# Strain along [100] under uniaxial stress as a means to set the volume per atom of CoNiPt2Ge4 (Pm)

This section finds the strain along [100] under uniaxial stress at which CoNiPt2Ge4 (Pm) has a volume per atom of 14.505 Å³, within 0.005 Å³. The runs use PBEsol in VASP 6.6.1. The calculations cover only the settings -1.6, -0.8, 0, +0.8 and +1.6 %.

The search starts at 0 %. This gives 14.513 Å³. The next run uses -0.8 % and gives 14.490 Å³. This choice follows from the last result, which was too high, and from the fact that stretching a crystal usually gives it more volume. Between -0.8 % and 0 % there is no further setting. The target of 14.505 Å³ falls between their results, but neither lies within the tolerance. So the search stops here. The closer one is 0 %, giving 14.513 Å³. A linear estimate places the target at about -0.28 %.